The question is at which pressure the volume per atom of CuSiO3 (Pmn2_1) reaches 11.65 Å³, within 0.03 Å³. We answer it with r2SCAN+D4 calculations in the unnamed code. Only 0, 0.5, 1, 1.5 and 2 GPa are possible settings for a run here.

Run one, at 0 GPa: 11.83 Å³. The value so far is too high. Since pressure lowers the volume per atom, the next setting to try is 1 GPa, and it gives 11.52 Å³.

Drawing a line through the last two points puts the target near 0.58 GPa. We take 0.5 GPa, the closest option, and get 11.67 Å³. That lands within the tolerance around the target 11.65 Å³, and we stop.